**Search over share of Mo replaced by Ta for a target lattice parameter a of WMo3 (Cmmm)**

This search looks for the share of Mo replaced by Ta that gives WMo3 (Cmmm) a lattice parameter a of 3.1465 Å, within 0.0009 Å. All runs use PBEsol in VASP. The choice is limited to 0, 3.7, 8.33 and 16.67 %. Runs at other settings are not possible.

The first run is at 0 %. It gives 3.1384 Å.

Run one was at an extreme setting. The value was below the target. Only one direction is left to search. 3.7 % was tried next. Result: 3.1409 Å.

Drawing a straight line through the two latest runs points to about 12.0 %. So the next run is at 8.33 %, which gives 3.1463 Å.

The target was 3.1465 Å. This result is within the tolerance. No further runs are needed.